# Selecting from crystals that contain titanium by degree of spin polarisation near the Fermi level

For 12 crystals that contain titanium, PBEsol calculations in VASP determine the degree of spin polarisation near the Fermi level one crystal at a time until one matches 97.88 % within 3.00 %.

The following table lists the mean nearest-neighbour distance for each candidate, taken from earlier calculations.

| candidate | structure | mean nearest-neighbour distance (Å) |
|---|---|---|
| NaTiTa2O6 | Fm-3m | 2.14 |
| TiRuBi2O6 | P4/mmm | 2.11 |
| HfTiTaO6 | Imm2 | 2.11 |
| Sr2TiCrTe6 | P-3m1 | 2.86 |
| TiAlO3 | R-3 | 1.89 |
| Cs2HfTiBr6 | P-3m1 | 2.88 |
| Ti2Al5Co | P4/mmm | 2.67 |
| Ti2AgPd | Pmm2 | 2.75 |
| LaTi2FeO6 | I-42m | 2.03 |
| HfTiN2 | P-6m2 | 2.19 |
| LaSc2TiO6 | P-3m1 | 2.08 |
| TiTa2VGe4 | P2/m | 2.54 |

The search draws on a trend from earlier results: crystals that contain titanium with a larger mean nearest-neighbour distance mostly have a lower degree of spin polarisation near the Fermi level.

The first candidate is HfTiTaO6, with a degree of spin polarisation near the Fermi level of 91.35 %. The result falls short of the target. We pick LaTi2FeO6, with a smaller mean nearest-neighbour distance of 2.03 Å, and obtain 59.81 %. Contrary to the rule of thumb, LaTi2FeO6 moves the result away from the target, so the mean nearest-neighbour distance does not tell the whole story. To raise the value, the next candidate is TiAlO3, with a smaller mean nearest-neighbour distance of 1.89 Å. It gives 97.29 %. With 97.29 %, TiAlO3 meets the target of 97.88 %. The search takes three runs.